For Hf2CoPt3Si4 (P-4m2), the biaxial strain in the (001) plane that gives a volume per atom of 16.023 Å³ within 0.030 Å³ is determined with PBE, using VASP 6.6.1. Runs are possible only at the following settings: 0, +1.5, +3 and +4.5 %.

A value of 15.435 Å³ results from the initial run at 0 %. Because stretching a crystal usually gives it more volume, and the value so far is too low, the search was moved to +1.5 %. A value of 15.641 Å³ was found. By linear estimate, the target should be reached at about +4.3 %. The next run is therefore made at +4.5 %, which gives 16.040 Å³. With this, 16.023 Å³ is reached within the tolerance, and no further setting is tried.